The question was which of 11 crystals that contain sulfur would reach a minimum direct gap of 1.06 eV, to within 0.06 eV. To answer it, the minimum direct gap was calculated for one candidate after another with HSE06@PBE, using GPAW 26.7.0. For the geometry, structures that had previously been relaxed with rev-vdW-DF2 were used. The table below gives the mean atomic mass of every candidate, which was known before the search.

```
candidate    structure  mean atomic mass (u)
HgPbS2            P3m1                   118
SiSn2S4         P2_1/c                    56
HgPbSeS           P3m1                   130
Sn2S3O12           R-3                    31
Mo4TeSe4S3          Pm                    77
W4Te7S              Pm                   138
WMoTe2SeS         P3m1                   108
Sn8Te2Se3S3         Pm                    96
WMoTe2S2          P3m1                   100
HfSnS4           P-3m1                    71
Ge8TeSe5S2          Pm                    73
```

Since earlier results for crystals that contain sulfur mostly paired a higher mean atomic mass with a smaller minimum direct gap, this was used to decide which candidate to try.

The search began with HgPbS2. Its minimum direct gap came out as 1.74 eV. To bring the value down, a candidate with a higher mean atomic mass was needed. The choice was W4Te7S, at 138 u, and its result was 1.08 eV. Since this was close enough to 1.06 eV, this crystal was the one looked for and the search ended after two runs.